Search among 11 crystals that contain gallium for a maximum atomic spin moment of 4.22 μB, within 0.20 μB. Each candidate is calculated separately with PBE+U, using VASP 6.6.1.

Earlier calculations give the volume per atom for each candidate, as listed below.

| candidate | structure | volume per atom (Å³) |
|---|---|---|
| EuGa2P2 | P2/m | 22.48 |
| SrCr2Ga2O7 | C2/c | 14.66 |
| Mg2GaFeO5 | Ima2 | 10.77 |
| CsGaNiF6 | Imma | 15.75 |
| Eu7Ga12InCo4 | P4/m | 22.01 |
| Gd4Ga6FeGe6 | Im-3m | 19.16 |
| NaMn2Ga3O8 | Pmna | 11.23 |
| BaGdGa | Pnma | 33.62 |
| Gd2Al15Ga3Pd6 | R32 | 17.98 |
| Eu2Ga2Fe15B3 | R-3m | 12.88 |
| ZnGaFeO4 | Imma | 10.98 |

In earlier results for crystals that contain gallium, the volume per atom and the maximum atomic spin moment mostly rise together: a larger volume per atom, a larger maximum atomic spin moment. This trend guides the search among the candidates.

The search begins with Gd2Al15Ga3Pd6, which gives 6.94 μB. Since the value exceeds the target, we move to a smaller volume per atom and take Mg2GaFeO5, whose volume per atom is 10.77 Å³. The result is 4.23 μB. The result is within the tolerance, so this is the crystal that was looked for.